This page records a search for the biaxial strain in the (001) plane that gives Ag (fcc) a volume per atom of 16.899 Å³, within 0.010 Å³. All runs were made with WC in SIESTA 5.4.2. Only the settings -3, -2, -1 and 0 % can be used for the runs.

First, 0 % is tried. This gives 16.964 Å³.

Because stretching a crystal usually gives it more volume, a value that is too high indicates on which side the next setting should lie. The setting -1 % was taken and yielded 16.900 Å³. The target of 16.899 Å³ is reached within the tolerance. No further settings were tried.